**Finding the biaxial strain in the (0001) plane that sets the density of ZnCdSe2 (P3m1)**

Which biaxial strain in the (0001) plane brings the density of ZnCdSe2 (P3m1) to 4.943 g/cm³ within 0.010 g/cm³? Runs with MACE-MPA-0 in MACE answer this. The search is limited to 0, +1.2, +2.4 and +3.6 %. Runs at other settings are not possible.

The first run, at 0 %, gives 5.191 g/cm³. So far the result is too high. We know that stretching a crystal usually lowers its density. This points to +2.4 %, which gives 5.025 g/cm³.

The linear estimate is about +3.6 %. We use +3.6 %, the nearest setting, and obtain 4.945 g/cm³. The result meets the tolerance. We stop here.

Here are all the runs, in the order they were carried out.

| strain (%) | density (g/cm³) |
|---|---|
| 0 | 5.191 |
| 2.4 | 5.025 |
| 3.6 | 4.945 |